A crystal with a refractive index at 193 nm of 2.471 (tolerance 0.050) is sought among 14 crystals that contain aluminium. Each candidate is calculated in turn, using PBEsol in VASP.

The table below lists the band gap for each candidate, as obtained in earlier calculations.

| candidate | structure | band gap (eV) |
|---|---|---|
| Al2Mo3 | P4/mbm | 0.0 |
| AlGaTeS2 | Pmm2 | 2.2 |
| Al8Pt7Ru | Pm-3m | 0.0 |
| AlCuS2 | P6_3/mmc | 1.3 |
| AlN | wurtzite | 4.1 |
| Al8Pt3Ru5 | Pm-3m | 0.0 |
| LaAl2BiO6 | P-3m1 | 2.1 |
| Al7InP8 | P-3m1 | 0.0 |
| AlGaCu2Se4 | I-4 | 0.5 |
| Li2AlGaSe4 | I-4 | 2.5 |
| Na3Al2AgB2S8 | C2 | 2.5 |
| LaScAl2O6 | P-3m1 | 3.5 |
| Ta3NbAl12 | Im-3m | 0.0 |
| AlGa2Ag3S6 | P31c | 1.0 |

Previous results show that, for crystals that contain aluminium, the band gaps and refractive indices at 193 nm mostly rise together: a larger band gap goes with a higher refractive index at 193 nm. The choice was made accordingly.

First run, AlN: refractive index at 193 nm 3.221. Above target, hence a candidate with a smaller band gap: AlGaTeS2 (band gap 2.2 eV) gives 2.054. This is too low, so a crystal with a larger band gap is taken next: LaScAl2O6, with 3.5 eV. It gives 2.518. This crystal is the one sought, and the search ends here.